**Searching crystals of space group R-3m that contain cadmium for a given longitudinal speed of sound**

The goal: among 12 crystals of space group R-3m that contain cadmium, find a longitudinal speed of sound of 4.065 km/s. Within 0.070 km/s is fine. The longitudinal speed of sound comes from PET-MAD-S 1.6, run in UPET, candidate by candidate. We already know the mean nearest-neighbour distance of each candidate from earlier calculations. Here they are.

\begin{tabular}{lr}
\hline
candidate & mean nearest-neighbour distance (Å) \\
\hline
CdPbSe2 & 2.9163 \\
CdPbS2 & 2.8061 \\
Cs2CdPbF6 & 2.4693 \\
ZnCdC2N4 & 1.4876 \\
K4CdAs2 & 2.9941 \\
Cd2NF & 2.3766 \\
BaCdF4 & 2.3794 \\
CdSn3S4 & 2.8485 \\
AlCd & 2.9678 \\
SrCdF4 & 2.3539 \\
CdPbTe2 & 3.1135 \\
CdSn2As2 & 2.7900 \\
\hline
\end{tabular}

Earlier results on crystals of space group R-3m that contain cadmium tell us something. Mean nearest-neighbour distances and longitudinal speeds of sound mostly move in opposite directions there. A larger mean nearest-neighbour distance points to a lower longitudinal speed of sound. That guides the search.

First candidate: SrCdF4. Result: 5.006 km/s. That's above the target. We go for a larger mean nearest-neighbour distance: CdPbSe2, with 2.9163 Å. Result: 3.423 km/s. Draw a straight line through the last two results. Target at a mean nearest-neighbour distance of about 2.6882 Å. So we take CdSn2As2, whose mean nearest-neighbour distance is 2.7900 Å. That gives 3.227 km/s. With CdSn2As2 we drifted away from the target. So there's more to it than the mean nearest-neighbour distance. Let's continue. To raise the result, the next crystal has a smaller mean nearest-neighbour distance: Cd2NF, 2.3766 Å, giving 4.229 km/s. From the last two points, a straight line gives a mean nearest-neighbour distance of roughly 2.4443 Å. Cs2CdPbF6 is closest among the rest, at 2.4693 Å. We get 3.697 km/s. That's below the target. We go for a smaller mean nearest-neighbour distance: BaCdF4, with 2.3794 Å. Result: 4.103 km/s. So this is the crystal we were looking for.